For LuNbSe4 (P-6m2), the biaxial strain in the (0001) plane is to be found at which the density equals 6.98 g/cm³ to within 0.01 g/cm³. The question is answered by calculations with PBE+D3(BJ), using VASP 6.6.1. No settings other than -1, -0.5, 0, +0.5 and +1 % were considered in the calculations.

A first run is made at 0 %. It gives 6.94 g/cm³. The next run used -1 %, which gave 7.03 g/cm³. This setting was chosen on the side indicated by physics, since stretching a crystal usually lowers its density and the preceding value was too low.

The target is estimated at about -0.44 % by a straight line through the two latest runs. The nearest setting that can be used is -0.5 %, and it gives 6.98 g/cm³. The target 6.98 g/cm³ is thereby reached within the tolerance, and no further runs were made.